## Screening crystals that contain sulfur by maximum zone-centre phonon frequency without LO shift

Our task is to find, among 12 crystals that contain sulfur, a crystal with a maximum zone-centre phonon frequency without LO shift of 235 cm⁻¹, within 9 cm⁻¹. Each candidate gets its own AM05 calculation in SIESTA. Earlier calculations already give the bulk modulus of each candidate, so we list them here.

```
candidate   structure  bulk modulus (GPa)
Zn2CdHgS4          Cm                64.2
LiAl5S8         F-43m                77.4
Zn2HgS3          P3m1                65.4
Cu2PbS2        I4/mmm                79.5
Hg3SeS2          Imm2                69.7
Zn6Se5S          P3m1                71.8
Sn5Te4S        I4/mmm                49.5
PbS         rock salt                55.5
Mg3PbSe2S2       Cmmm                61.1
YS          rock salt               101.8
MgHgS2            R3m                54.6
Ta2SbPS2           Cm                89.2
```

Earlier results for crystals that contain sulfur show that those with a higher bulk modulus mostly have a higher maximum zone-centre phonon frequency without LO shift. We use that to pick which candidate to try.

We start with Zn6Se5S, and its maximum zone-centre phonon frequency without LO shift comes out at 339 cm⁻¹.

Since we're above the target, we try PbS, with its lower bulk modulus of 55.5 GPa. It gives 83 cm⁻¹.

A straight line through the last two results puts the target at a bulk modulus of about 65.2 GPa. Of the crystals left, Zn2HgS3 comes nearest, at 65.4 GPa, and gives 331 cm⁻¹.

The linear estimate from our last two results points to a bulk modulus of about 61.6 GPa. We take Mg3PbSe2S2, nearest at 61.1 GPa, and get 292 cm⁻¹.

Here the search comes up empty. The rule and the data so far tell us to look for a bulk modulus between 55.5 GPa and 61.1 GPa. We go through the remaining candidates, and none of them lies there. Of all the results, the value for Mg3PbSe2S2, 292 cm⁻¹, comes nearest.